### Which of the films with (001) faces reaches the wanted electron affinity

Out of 12 films with (001) faces, one with an electron affinity of 6.06 eV is sought, within 0.20 eV. Each candidate is calculated in turn with HSE06@PBE in GPAW. Relaxation of the structures was done earlier, using PBE. For each candidate, the band gap is already known from previous calculations. The table lists these values.

\begin{tabular}{lrrr}
\hline
candidate & crystal structure & film & band gap (eV) \\
\hline
GeSnO4(001) & P2\_1/c & 10.3 Å & 2.685 \\
MgZnO2(001) & I4\_1/amd & 4.3 Å & 2.813 \\
SrSnO3(001) & Pnma & 8.7 Å & 2.599 \\
KSClO3(001) & – & 7 Å, S at the surface & 3.578 \\
AlGaO3(001) & C2/m & 11.2 Å & 3.124 \\
Hf5Se2O8(001) & – & 13 Å, Se at the surface & 3.363 \\
Si2Ge(001) & C2/c & 16.2 Å, H-capped & 1.172 \\
SnO2(001) & rutile & 8.1 Å & 1.925 \\
Rb5H4Cl(001) & I4/mmm & 12.4 Å & 3.626 \\
ZnS2(001) & Pa-3 & 12.0 Å & 2.476 \\
WSBr(001) & F-43m & 15.1 Å & 1.424 \\
MgO(001) & rock salt & 17.0 Å & 5.147 \\
\hline
\end{tabular}

Earlier results for films with (001) faces show that those with a larger band gap mostly have a smaller electron affinity. This guides the choice of the next candidate.

The search starts with MgO(001), which gives 1.38 eV.

Too low. The search moves to a smaller band gap and takes SnO2(001) (1.925 eV). Its result is 5.94 eV.

The result meets the target value 6.06 eV. This crystal is the one sought, found after two runs.